**The pressure that brings MoH3F3 (R3m) to a chosen volume per atom**

This search looks for the pressure that gives MoH3F3 (R3m) a volume per atom of 7.66 Å³, within 0.04 Å³. Each run is a calculation with r2SCAN+D3(BJ) in VASP 6.6.1. The calculations could be run only at 0, 4, 8 and 12 GPa.

A first run at 12 GPa returns 7.49 Å³. The value stands too low at this point. Because pressure lowers the volume per atom, the right move is clear. The search goes to 4 GPa. There it finds 7.93 Å³. Following a straight line through the last two points leads to about 8.9 GPa. The nearest setting on offer is 8 GPa, and it yields 7.69 Å³. That counts as a match for 7.66 Å³. The search stops after three runs.